Target: a mean nearest-neighbour distance of 2.512 Å for Al2RuMo5 (P-4m2), within 0.001 Å, set by biaxial strain in the (110) plane. Runs use PBEsol in VASP 6.6.1. The accessible settings are limited to -1.6, -0.8, 0, +0.8 and +1.6 %.

A first run at +1.6 % yields 2.524 Å.

The value so far is too high. Since stretching a crystal usually moves its atoms apart, the next setting is 0 %, which gives 2.512 Å.

The result is within the tolerance, so the search stops here, after two runs.